## Selecting from crystals of four elements by effective electron mass

Target: an effective electron mass of 0.110 mₑ within 0.010 mₑ, among 10 crystals of four elements. Each candidate is calculated in turn with PBE+D3(BJ) in SIESTA. Prior structure relaxation: PBE.

Known band gaps of the candidates, taken from earlier calculations, are listed below.

```
candidate    structure  band gap (eV)
SrCaNCl            R3m           2.27
AlIn5AsP5           P1           0.82
Na2BiSbO6           R3           1.46
MgAlInO4           R3m           2.43
Cs2Au2Br5Cl       Fmm2           0.73
ZnCdSeS           P3m1           0.85
MgZn2Cd3S6        P3m1           1.53
Mg2ZnCdO4          R3m           1.41
Zn2Cd2TeS3        Pmm2           0.52
Al4InAs2P3         R3m           1.35
```

Previous results for crystals of four elements mostly pair a larger band gap with a larger effective electron mass, and candidates are chosen accordingly.

The first candidate, MgZn2Cd3S6, gives 0.171 mₑ. The value is above the target, so the next candidate has a smaller band gap. This is Mg2ZnCdO4 (1.41 eV), which gives 0.235 mₑ. Against the rule of thumb, the result for Mg2ZnCdO4 moved away from the target. Band gap alone does not decide it. Search continues. Since the value is too high, we try ZnCdSeS, which has a smaller band gap (0.85 eV). It gives 0.109 mₑ. This crystal is the one looked for, and the search ends here.